Which of the crystals that contain sodium has the wanted band gap

The task: among 12 crystals that contain sodium, find one with a band gap of 4.78 eV, within 0.10 eV. Each candidate is calculated in turn with HSE06@PBE in GPAW. Before these calculations, the crystal structures had been relaxed with another method, PBEsol. We already have the mean atomic mass for all candidates:

```json
[
  {"candidate": "Na3SbS3 (R3c)", "mean atomic mass (u)": 40.99},
  {"candidate": "NaLiMgGeO4 (Cm)", "mean atomic mass (u)": 23.86},
  {"candidate": "Na3Sb (Fm-3m)", "mean atomic mass (u)": 47.68},
  {"candidate": "Na2YTe2F (Cmmm)", "mean atomic mass (u)": 68.18},
  {"candidate": "Na3AsS4 (I-43m)", "mean atomic mass (u)": 34.02},
  {"candidate": "NaBS2 (P2_1/c)", "mean atomic mass (u)": 24.48},
  {"candidate": "Na2LiAlH6 (Fm-3m)", "mean atomic mass (u)": 8.60},
  {"candidate": "Na3LiH4 (Pm-3m)", "mean atomic mass (u)": 9.99},
  {"candidate": "NaGaH4 (P4_2/nmc)", "mean atomic mass (u)": 16.12},
  {"candidate": "Ba2Na2H3F3 (P-4m2)", "mean atomic mass (u)": 38.07},
  {"candidate": "Na2Cd3SeS3 (R3m)", "mean atomic mass (u)": 62.04},
  {"candidate": "CsNaH2 (R-3m)", "mean atomic mass (u)": 39.48}
]
```

The choice is guided by earlier results. In crystals that contain sodium, a higher mean atomic mass mostly comes with a smaller band gap.

Candidate one is Na2YTe2F. Its calculated band gap is 1.70 eV.

That is too low. So a crystal with a lower mean atomic mass comes next: NaLiMgGeO4, whose mean atomic mass is 23.86 u. It gives 4.81 eV.

The result matches 4.78 eV within the tolerance. The search among the crystals stops here.